The task is to find the biaxial strain in the (100) plane giving MnCo4Ni3 (P-4m2) a density of 9.107 g/cm³, to within 0.010 g/cm³. Runs are done with PBEsol in the unnamed plane-wave code. Runs are possible only at -1.6, -0.8, 0, +0.8 and +1.6 %.

The first run, at 0 %, gives 9.168 g/cm³. It is known that stretching a crystal usually lowers its density. With the value too high, the next setting is +1.6 %, and it gives 9.058 g/cm³.

A straight line through the last two runs reaches the target at about +0.89 %. The nearest available setting, +0.8 %, gives 9.111 g/cm³. That lies within tolerance of the target of 9.107 g/cm³. The search ends after three runs.

All runs described above, in the order made:

```
strain (%)  density (g/cm³)
0                     9.168
1.6                   9.058
0.8                   9.111
```